**Screening crystals that contain nickel for a chosen volume per atom**

The question is which of 12 crystals that contain nickel has a volume per atom of 11.168 Å³. A tolerance of 0.200 Å³ is allowed. Each candidate is calculated one at a time with MACE-MPA-0 in MACE 0.3.16.

We already know the mean atomic mass of every candidate. The table lists these values.

| candidate | structure | mean atomic mass (u) |
|---|---|---|
| CoNi9Pt2 | P4/mmm | 81 |
| Ni3Cu3Sn2 | Pm | 76 |
| NiAu2PdSi4 | Pm | 84 |
| FeNi | C2/m | 57 |
| InNi2Sb | Immm | 88 |
| Co2Ni2RuSi10 | R3m | 41 |
| InNiCu | P3m1 | 79 |
| Co4NiCu3 | P2 | 61 |
| Ga2Ni6B | P-62m | 56 |
| FeCo2Ni3 | C2/m | 58 |
| La3Ni2B2N3 | I4/mmm | 60 |
| Ni6PtRuSi8 | Pm | 55 |

For crystals that contain nickel, mean atomic masses and volumes per atom mostly rise together in earlier results. So a higher mean atomic mass points to a larger volume per atom. The choice follows this rule.

Ga2Ni6B is calculated first. Its volume per atom is 10.905 Å³. The value falls short of the target. We pick a higher mean atomic mass. FeCo2Ni3 has 58 u and yields 11.132 Å³. The result meets 11.168 Å³. So this crystal is the answer.